### Pressure needed to reach a target density for Ta2Nb5VN8 (P3m1)

Using the unnamed code with r2SCAN, we look for the pressure at which the density of Ta2Nb5VN8 (P3m1) comes to 8.444 g/cm³, to within 0.020 g/cm³. At settings other than 0, 3, 6, 9 and 12 GPa, no runs can be done.

A first calculation at 0 GPa returns 8.051 g/cm³. Next is 6 GPa, chosen because pressure raises the density and the value so far is too low. It gives 8.249 g/cm³.

Drawing a straight line through the last two points puts the target near 11.9 GPa, so 12 GPa comes next and gives 8.435 g/cm³. After three runs, 12 GPa gives 8.435 g/cm³, which meets the target of 8.444 g/cm³.